Search log for VO2 (rutile): which strain along [001] under uniaxial stress gives a maximum atomic spin moment of 1.133 μB, with a tolerance of 0.007 μB? Each point is a PBEsol calculation in CP2K. Available settings for the runs: -3.6, -2.4, -1.2 and 0 %, and no others.

The search starts at 0 %, which gives 1.157 μB. With the starting run at the edge of the range and its value too high, all remaining candidates lie on one side. Result for −2.4 %: 1.095 μB. Fitting a straight line to the last pair of runs points to about −0.9 %. At −1.2 %, the nearest setting on offer, the result is 1.136 μB. Close enough to 1.133 μB. Done after three runs.

Runs so far, in chronological order:

| strain (%) | max. spin moment of an atom (μB) |
|---|---|
| 0 | 1.157 |
| −2.4 | 1.095 |
| −1.2 | 1.136 |